Tuning the ionisation energy of In4AsP3 (P3m1) by thickness of a film with (11-20) faces

Goal: find the thickness of a film with (11-20) faces that brings the ionisation energy of In4AsP3 (P3m1) to 5.40 eV within 0.01 eV, using PBEsol+D3(BJ) calculations in GPAW 26.7.0. The geometries come from an earlier relaxation with HSE06. I can run the calculation at 4.2, 6.3, 8.4 and 10.5 Å and at no other setting.

Starting point: 4.2 Å, with a result of 5.44 eV.
The first run was at the end of the setting range, and its value was too high. With only one direction left, I moved to 6.3 Å, which gave 5.40 eV.
This value is acceptable, and I stopped the search.